Picking a crystal by its band gap from crystals of three elements

The task: among 10 crystals of three elements, find one with a band gap of 0.83 eV, within 0.10 eV. Each candidate takes an r2SCAN+rVV10 calculation in VASP 6.6.1, run one after another. The structures used here come from an earlier relaxation with PBEsol, a different method.

Here are the candidates with their known mean atomic mass:

| candidate | structure | mean atomic mass (u) |
|---|---|---|
| Sc2CdO4 | R3m | 38.0 |
| Si5Ge5Pb2 | Pm | 76.5 |
| Cu2IBr | R3m | 83.5 |
| HfSi3O8 | C2 | 32.6 |
| AlCoRu | Cmcm | 62.3 |
| VTeO | Pmn2_1 | 64.8 |
| MgZnSe2 | R-3m | 61.9 |
| GaAlP2 | R3m | 39.7 |
| Zr3HfSe8 | P-43m | 90.3 |
| HfCo2Pt2 | I4/mmm | 137.3 |

Earlier results for crystals of three elements show that those with a higher mean atomic mass mostly have a smaller band gap. We use this to guide the choice.

1. First comes HfCo2Pt2: 0.00 eV.
2. That is too low, so the next crystal should have a lower mean atomic mass: Zr3HfSe8, with 90.3 u. It gives 0.81 eV.

The answer is Zr3HfSe8, with 0.81 eV.